We have 12 point defects in crystals that contain cadmium and want one with a defect formation energy of 2.05 eV, give or take 0.10 eV. Each candidate gets its own PBE calculation in VASP 6.6.1.

Earlier calculations already give the outward shift of the neighbours of each candidate, listed below.

| candidate | crystal structure | defect | mean outward shift of neighbours (Å) |
|---|---|---|---|
| CdSnO3 | R-3 | O vacancy, cell of 29 atoms | -0.1 |
| ZnCdSeS | P3m1 | Se vacancy (next to 3 Cd and 1 Zn), cell of 31 atoms | -0.3 |
| MgCdSeS | R3m | S vacancy, cell of 27 atoms | -0.3 |
| Mg2Zn2CdO5 | R3m | O vacancy (site 3 of 5), cell of 29 atoms | 0.0 |
| CdZnS2 | P3m1 | Zn vacancy, cell of 35 atoms | 0.1 |
| Ta2Cd2O7 | Fd-3m | O vacancy (4-fold site), cell of 43 atoms | 0.0 |
| GaInCdO4 | Imma | Cd vacancy, cell of 27 atoms | 0.1 |
| MgZn3Cd2O6 | P3m1 | Zn vacancy (site 3 of 3), cell of 35 atoms | 0.5 |
| In2CdO4 | spinel | O vacancy, cell of 27 atoms | -0.1 |
| CdHg2Te2Se | P3m1 | Se-on-Te antisite (next to 1 Cd and 3 Hg), cell of 24 atoms | -0.1 |
| MgZn2CdO4 | P3m1 | O vacancy (site 3 of 8), cell of 47 atoms | -0.2 |
| CdAg2O4 | I4_1/amd | Ag vacancy, cell of 27 atoms | 0.1 |

The search draws on a trend in earlier results for point defects in crystals that contain cadmium. Those with a larger outward shift of the neighbours mostly show a higher defect formation energy. For the O vacancy in In2CdO4, the first candidate, the calculation returns 3.53 eV. Since the value lies above the target, we choose the Se vacancy in ZnCdSeS for its smaller outward shift of the neighbours, -0.3 Å. Its result is 2.02 eV. This crystal fits the target, and the search finishes after two runs.